At which strain along [100] under uniaxial stress does the transverse strain of Zr4TaC5 (I4/mmm) reach 0.351 %, within 0.040 %? Calculations with PBEsol in VASP 6.6.1 answer this. Each run must use one of the following settings: -1.6, -0.8, +0.8 and +1.6 %.

Starting at +0.8 %, the result is -0.174 %. The value is too low, and a crystal that is stretched in one direction usually shrinks across it. The next setting is therefore -1.6 %, with a result of 0.359 %. The result lies within the tolerance of the target, and the search stops after two runs. Interpolated setting for exactly 0.351 %: about -1.564 %.